The aim here is to find the biaxial strain in the (111) plane at which SiC (zinc blende) has a density of 3.213 g/cm³ to within 0.010 g/cm³. We address this with EDIP in LAMMPS. Runs are available at -3, -1.5, 0, +1.5 and +3 % and at no other settings.

Our first calculation was done at −3 %. It yields 3.365 g/cm³. The value so far is too high. Since stretching a crystal usually lowers its density, the next run moved to −1.5 %, which gave 3.283 g/cm³.

Following a straight line through the two most recent runs, we expect the target around −0.2 %. At 0 %, the nearest available setting, we obtain 3.208 g/cm³. This is within the tolerance of the target value, so the search ends here after three runs.